# A chosen formation energy sought among crystals of space group R3m that contain sulfur

The question was which of 16 crystals of space group R3m that contain sulfur has a formation energy of -0.365 eV/atom, within 0.030 eV/atom. The formation energy was calculated with SevenNet-0+D3(BJ) in SevenNet 0.13.0, for one candidate at a time.

Earlier calculations have already provided the mean nearest-neighbour distance of every candidate. These values are listed here:

```
candidate    mean nearest-neighbour distance (Å)
Zn5Te2Se2S                                 2.467
Zn7Se3S4                                   2.366
Bi3SbTe3S3                                 2.909
Zn5Cd2Te6S                                 2.614
Ga2SeS                                     2.405
Zn5Pb2Te6S                                 2.665
In2SeS                                     2.595
MgCdS2                                     2.463
GaInS2                                     2.440
Sb2Te2S                                    2.900
GaInSeS                                    2.505
Al4TeSeS2                                  2.429
MoSeS                                      2.452
WS2                                        2.410
MnCdS2                                     2.429
Bi2Sb2Te3S3                                2.918
```

Earlier results for crystals of space group R3m that contain sulfur show that those with a larger mean nearest-neighbour distance mostly have a higher formation energy, and this was used to guide the choice of candidates.

The first calculation was done for Al4TeSeS2 and gave a formation energy of -0.636 eV/atom. To bring the result up, Zn5Cd2Te6S was taken next, as its mean nearest-neighbour distance of 2.614 Å is larger. It gave -0.406 eV/atom. The last two results, joined by a straight line, reach the target at a mean nearest-neighbour distance of about 2.647 Å. The candidate nearest to this, Zn5Pb2Te6S (2.665 Å), gave -0.366 eV/atom. This lies within the tolerance, and the search was stopped after three runs, with this crystal as the result.